One of 14 crystals that contain niobium is to be found whose volume per atom is 15.773 Å³, to within 0.300 Å³. PET-MAD-S 1.6 calculations in UPET treat one candidate at a time.

The mean atomic mass of each candidate is already known:

```
candidate,structure,mean atomic mass (u)
ZrNbSi2N4,Cmmm,37.0
TiNbGa6,C2/m,69.9
TaNb4P5,P-6m2,70.7
NbBiO4,Cmmm,61.0
Nb3AgPtW3,Pmmm,141.6
TiNb2N3,C2/c,45.9
Ti2NbMoN4,Cmmm,42.6
Sr2TiNbO6,P4/mmm,41.2
KNbSe3,R3m,73.8
NaLiNb2O4,P-3m1,35.0
Nb2W3Mo,P3m1,138.9
RbNb2O5,Cmmm,43.9
ZrTi2NbN4,Cmmm,42.0
NbV2Mo2C5,I4/mmm,44.7
```

In earlier results for crystals that contain niobium, mean atomic masses and volumes per atom mostly rise together. A higher mean atomic mass thus suggests a larger volume per atom.

The first candidate is NaLiNb2O4. Its volume per atom comes out as 10.248 Å³. Since the value is too low, the next candidate has a higher mean atomic mass: KNbSe3, with 73.8 u. Result: 27.730 Å³. Drawing a straight line through the last two results gives a mean atomic mass of about 47.3 u. The closest remaining crystal is TiNb2N3, at 45.9 u, with 10.352 Å³. By a straight line through the last two points, the target lies near a mean atomic mass of 54.6 u. NbBiO4, with 61.0 u, comes closest and gives 14.095 Å³. A straight line through the last two results puts the target at a mean atomic mass of about 67.8 u. Of those left, TiNbGa6 (69.9 u) is nearest and gives 15.515 Å³. The search is over: this is the crystal sought. Total: five runs.